To find out at which pressure the lattice parameter a of V3Sn (P6_3/mmc) equals 5.4921 Å within 0.0040 Å, a series of LDA runs was made in CP2K 2026.2. Runs exist for 0, 2, 4 and 8 GPa and for no other settings.

Starting at 0 GPa, we get 5.5243 Å. So far the result is too high. We know that pressure usually shortens the lattice parameters, so the search moves to 4 GPa. That run gives 5.4779 Å. The last two points, joined by a straight line, hit the target at about 2.8 GPa. At 2 GPa, the nearest setting on offer, the result is 5.5003 Å. Between the neighbouring settings 2 GPa and 4 GPa the result passes the target of 5.4921 Å, but both miss it by more than the tolerance. So no setting fits. The closest one is 2 GPa, with 5.5003 Å, and a straight line between the two results crosses the target at about 2.7 GPa.

To keep track, the runs above are listed again in the table, in the same order in which they were made.

```json
[
  {"pressure (GPa)": 0, "a (Å)": 5.5243},
  {"pressure (GPa)": 4, "a (Å)": 5.4779},
  {"pressure (GPa)": 2, "a (Å)": 5.5003}
]
```